Na2CO3 (C2/m): setting the volume per atom by changing the biaxial strain in the (001) plane

At which biaxial strain in the (001) plane does the volume per atom of Na2CO3 (C2/m) reach 12.496 Å³, within 0.020 Å³? Calculations with MACE-MPA-0 in MACE answer this. Only the values -2.4, -1.2, 0, +1.2 and +2.4 % can be sampled in the calculations.

The first run, at 0 %, gives 12.250 Å³.

The value is too low at this point. We moved to +2.4 %, since stretching a crystal usually gives it more volume. The new value is 12.494 Å³. This value is close enough to the target. The search is complete after two runs.